Search over pressure for a prescribed maximum zone-centre phonon frequency without LO shift in KCl (rock salt)

Calculations with r2SCAN in VASP 6.6.1 were used to find the pressure that brings the maximum zone-centre phonon frequency without LO shift of KCl (rock salt) to 232.1 cm⁻¹ within 4.0 cm⁻¹. Within this data set, the setting takes the values 0, 2, 4 and 8 GPa only.

At 0 GPa, the first calculation yields 147.4 cm⁻¹. An end setting was used first and its value is too low. Only one side is left to search, and 2 GPa comes next, with 176.4 cm⁻¹. Drawing a straight line through the last two points places the target at about 5.8 GPa. The run at 4 GPa, the nearest available setting, gives 198.6 cm⁻¹. The last two results, connected by a straight line, meet the target at about 7.0 GPa. At 8 GPa, the closest available setting, the result is 233.3 cm⁻¹. The run at 8 GPa gives 233.3 cm⁻¹, which meets the target of 232.1 cm⁻¹. The search required four runs.